This section searches 11 crystals of space group P2/m for a band gap of 1.62 eV, with a tolerance of 0.07 eV. We compute the band gap of one candidate after another with MS2 in GPAW. Before these calculations, we relax the crystal structures with r2SCAN. For every candidate the mean atomic mass is already known. The table gives it.

| candidate | mean atomic mass (u) |
|---|---|
| GaCdS2Cl | 56.3 |
| BaSrPb4 | 175.6 |
| TaNbO5 | 50.6 |
| VW3Si8 | 68.9 |
| TaW3Si8 | 79.8 |
| W3MoSi8 | 72.7 |
| ScCdS2Cl | 51.4 |
| AlCdS2Cl | 47.8 |
| NbW3Si8 | 72.4 |
| TaVO5 | 44.6 |
| InCdS2Cl | 65.4 |

The choice of the next candidate follows a trend seen in earlier results for crystals of space group P2/m: a higher mean atomic mass mostly comes with a smaller band gap.

The search starts with TaNbO5. Its band gap is 2.99 eV. Too high a value calls for a higher mean atomic mass. With 79.8 u, TaW3Si8 fits, and its calculation yields 0.00 eV. From a linear estimate through the last two points, the target requires a mean atomic mass near 64.0 u. The nearest remaining candidate is InCdS2Cl, at 65.4 u, which gives 1.02 eV. A straight line through the last two results puts the target at a mean atomic mass of about 56.9 u. Among the remaining candidates, GaCdS2Cl comes nearest (56.3 u), and it gives 1.07 eV. Since the result falls short of the target, the next candidate has a lower mean atomic mass. We take ScCdS2Cl (51.4 u) and find 1.65 eV. This crystal matches the target 1.62 eV and ends the search after five runs.